This part concerns AgSbSe2 (P4/mmm). Using r2SCAN calculations in VASP, I search for the strain along [110] under uniaxial stress at which its mean nearest-neighbour distance is 2.8074 Å, give or take 0.0006 Å. I can only run calculations at the following settings: -0.75, 0, +0.75 and +1.5 %.

At 0 % I get 2.8117 Å.

This is too high. One run does not tell me which direction to go, so I made a second run at +0.75 %, which gives 2.8074 Å.

This is within the tolerance, so I stopped the search after two runs.